**Target effective electron mass among crystals of space group C2**

We look among 9 crystals of space group C2 for an effective electron mass of 1.13 mₑ within 0.04 mₑ, calculating one candidate after another with r2SCAN in VASP 6.6.1.

Earlier calculations give the minimum direct gap of each candidate:

| candidate | minimum direct gap (eV) |
|---|---|
| Li4HfCO6 | 4.99 |
| ScIn3Bi2N6 | 0.79 |
| Si3Ge3N8 | 3.63 |
| AlInCdTe2S2 | 1.59 |
| Al8Ga2Sb5AsP4 | 1.09 |
| TaNb3Ga4O16 | 3.80 |
| Cu2GePbSe2S2 | 1.34 |
| Zn3Si2GeP6 | 0.98 |
| Si3Ge2SnN8 | 3.00 |

Guide: for crystals of space group C2, earlier results show a larger effective electron mass mostly where the minimum direct gap is larger.

1. Zn3Si2GeP6 comes first and yields 0.22 mₑ.
2. Below the target, so a larger minimum direct gap is needed: Si3Ge3N8, at 3.63 eV, gives 0.37 mₑ.
3. The result is too low. Li4HfCO6, with the larger minimum direct gap of 4.99 eV, follows and gives 1.55 mₑ.
4. The result is too high. TaNb3Ga4O16, with the smaller minimum direct gap of 3.80 eV, follows and gives 1.11 mₑ.

So this crystal is the one sought.